### Finding the biaxial strain in the (0001) plane that gives CdCl2 (R-3m) a chosen minimum direct gap

This section looks for the biaxial strain in the (0001) plane at which CdCl2 (R-3m) has a minimum direct gap of 4.80 eV. A deviation of 0.01 eV is allowed. The calculations use HSE06@PBE in GPAW 26.7.0. The crystal structures had been relaxed with PBE+D3(BJ) before these calculations. Runs are possible only at the following settings: -1, 0, +1 and +2 %.

The first calculation is at 0 %. The result is 4.91 eV.

The result is above the target. With only one run, the direction is not yet known. A second run at +2 % gives 4.67 eV.

I drew a straight line through the last two results. It meets the target at about +0.9 %. The nearest setting is +1 %, which gives 4.79 eV.

This result is within the tolerance of the target. The search ends here.